The question here is which of 12 crystals that contain tantalum has a mean nearest-neighbour distance of 2.23 Å, to within 0.02 Å. I calculated the mean nearest-neighbour distance of the candidates one after another with optB88-vdW, using SIESTA 5.4.2. I list below the mean atomic mass of each candidate, which is known in advance.

```
candidate,structure,mean atomic mass (u)
TaAl3,I4/mmm,65.5
TaPtSe4,P-3m1,115.3
TaMoN2,Imm2,76.2
TaNb4C5,C2/m,61.3
TaNbMoP3,Amm2,77.1
TaSi2,I4/mmm,79.0
TaWN2,P-6m2,98.2
Li5TaO5,C2/m,26.9
HfTaSiGe,P2_1/m,115.0
TaNbIr2,P4/mmm,164.6
K2SrTa2O7,I4/mmm,53.3
SrTaO3,cubic perovskite,63.3
```

The choice of candidates was guided by earlier results for crystals that contain tantalum, in which a higher mean atomic mass was mostly accompanied by a larger mean nearest-neighbour distance.

1. I started the search with TaNbIr2, whose mean nearest-neighbour distance came out as 2.80 Å.
2. This is too high, so I turned to a crystal with a lower mean atomic mass: TaWN2, whose mean atomic mass is 98.2 u. It gave 2.22 Å.

With 2.22 Å, TaWN2 lies within the tolerance of the target. The search took two runs.